### Crystals of space group P4/mmm that contain sulfur screened for a given density

We searched 9 crystals of space group P4/mmm that contain sulfur for one with a density of 4.5 g/cm³, within 0.1 g/cm³, calculating the density of each candidate in turn with SevenNet-l3i5 in SevenNet 0.13.0. The table below gives the mean atomic mass of every candidate, which was known beforehand.

| candidate | mean atomic mass (u) |
|---|---|
| LaTiSO2 | 50.17 |
| CdPbSeS | 107.66 |
| Zn4Te2SeS | 78.47 |
| Mg2SeS | 39.91 |
| Na4MnSN2 | 25.87 |
| KNaTa2S6 | 61.63 |
| RbLaZr2S6 | 59.92 |
| GaInS2 | 62.17 |
| BaCaW2S6 | 73.74 |

The choice of the next candidate followed earlier results for crystals of space group P4/mmm that contain sulfur, in which a higher mean atomic mass was mostly accompanied by a higher density.

1. Na4MnSN2 was taken first, and its density came out at 2.8 g/cm³.
2. The result was below the target, and we moved to a higher mean atomic mass with KNaTa2S6 (61.63 u), which gave 4.5 g/cm³.

This crystal met the requirement, and no further candidates were checked.